### Finding a crystal of a chosen band gap among crystals that contain scandium

Among 14 crystals that contain scandium, one with a band gap of 0.89 eV, within 0.10 eV, is to be found. Candidates are calculated one at a time with r2SCAN in GPAW. The crystal structures had been relaxed with a different method, PBEsol, before these calculations. The candidates, with their known mean atomic mass:

```
candidate              mean atomic mass (u)
Y3ScS4 (Pm-3m)                        54.99
ScNbO4 (Pc)                           33.64
ScPdSb (half-Heusler)                 91.05
KScTi2O6 (I-42m)                      27.58
Sc2GaInSe6 (R3)                       74.83
ScHfCu2 (Pm)                          87.63
ScCu3S3 (R-3)                         47.40
ScAlTeC (R3m)                         52.89
ScInN2 (P3m1)                         46.95
Sc2InN3 (I4/mmm)                      41.13
Sc2TaNbO8 (Immm)                      40.98
ScInN2 (R-3m)                         46.95
ScZnAu6 (Cmmm)                       161.52
ScTaO4 (Pc)                           48.32
```

Among crystals that contain scandium, a higher mean atomic mass has mostly gone with a smaller band gap in earlier results. The choice is guided by this. ScPdSb is calculated first. Its band gap comes out as 0.35 eV. The result is too low, so a crystal with a lower mean atomic mass is taken next: Sc2GaInSe6, with 74.83 u. It gives 0.67 eV. Linear estimate: a mean atomic mass of about 63.68 u. Nearest remaining candidate: Y3ScS4, at 54.99 u. Result: 0.00 eV. Against the rule of thumb, Y3ScS4 moved the result away from the target. Clearly the mean atomic mass is not the only factor, and the search goes on. Since the last value falls short of the target, a candidate with a lower mean atomic mass is chosen. KScTi2O6 (27.58 u) gives 2.46 eV. Above target, so the next candidate has a higher mean atomic mass: ScAlTeC at 52.89 u, giving 0.98 eV. With this, a crystal matching the target of 0.89 eV is identified. The search ends here.